The question is which strain along [11-20] under uniaxial stress gives MgZn2CdS4 (P3m1) a volume per atom of 22.46 Å³, with a tolerance of 0.01 Å³. Runs with SevenNet-l3i5 in SevenNet settle it. The calculations cover only the settings -1.5, -0.75, 0, +0.75 and +1.5 %.

We start the search at 0 %, which gives 22.40 Å³. So far the value is too low. Given that stretching a crystal usually gives it more volume, the search turns to +1.5 %, where the calculation yields 22.51 Å³. From a linear estimate through the last two points, the target lies at about +0.82 %. At +0.75 %, the closest available setting, the calculation gives 22.46 Å³. The value falls within the tolerance, which concludes the search.